At what biaxial strain in the (0001) plane does AgOsS3 (R3c) have a volume per atom of 18.276 Å³, within 0.010 Å³? Calculations with PBE in VASP answer this. Runs exist for -2, -1, 0, +1 and +2 % only.

Starting at +1 % yields 18.235 Å³.

At this point the value is too low. From physics, stretching a crystal usually gives it more volume, so +2 % comes next, with a result of 18.273 Å³. Here the result is close enough to 18.276 Å³ to fall within the tolerance, which ends the search.